Goal: among 10 crystals of space group P-43m that contain tin, one with a shear modulus of 31.99 GPa, within 3.00 GPa. The shear modulus is calculated per candidate with PBE in the unnamed code.

Earlier calculations give the volume per atom for every candidate. These values are collected in the following table.

| candidate | volume per atom (Å³) |
|---|---|
| LuSc3Au4Sn4 | 23.424 |
| SiGe4Sn3 | 27.766 |
| GeSn4C3 | 19.414 |
| SiSn3C4 | 14.720 |
| Ge7Sn | 25.428 |
| Ge5Sn3 | 28.459 |
| Zr4NiPd3Sn4 | 21.179 |
| Zr4Ni3PdSn4 | 20.000 |
| Si4GeSn3 | 26.396 |
| SnC7 | 8.150 |

The search is guided by earlier results for crystals of space group P-43m that contain tin: where the volume per atom is larger, the shear modulus is mostly lower.

Starting with Si4GeSn3, we get 39.86 GPa.

This is too high, so the next candidate has a larger volume per atom: SiGe4Sn3, with 27.766 Å³. It gives 33.16 GPa.

The search ends with this crystal, which meets the target after two runs.